Among 10 crystals of space group P3m1, we search for a band gap of 2.6 eV, with a tolerance of 0.1 eV. The band gap is calculated for one candidate after another, with N12 in VASP 6.6.1.

Below is the formation energy of each candidate. These numbers are from earlier calculations.

```
candidate    formation energy (eV/atom)
Rb2KNb3O9                         -2.45
CdSnPbS3                          -0.38
AlGaInN3                          -0.40
AlGaInSb3                         -0.05
AlGaInAs3                         -0.25
Hf2NbSiC4                          0.03
Zr2NbSiC4                          0.08
Rb2KTaNb2O9                       -2.49
Ti2NbSiC4                          0.03
InCuSe2                           -0.32
```

For crystals of space group P3m1, earlier results show that the formation energy and the band gap mostly move in opposite ways. So a higher formation energy points to a smaller band gap. I chose candidates with this in mind.

First we calculate AlGaInN3. It gives 1.0 eV. That value is too low. We move to a lower formation energy and take Rb2KNb3O9, whose formation energy is -2.45 eV/atom. The result is 2.7 eV. The target is met by Rb2KNb3O9, at 2.7 eV. In total we made two runs.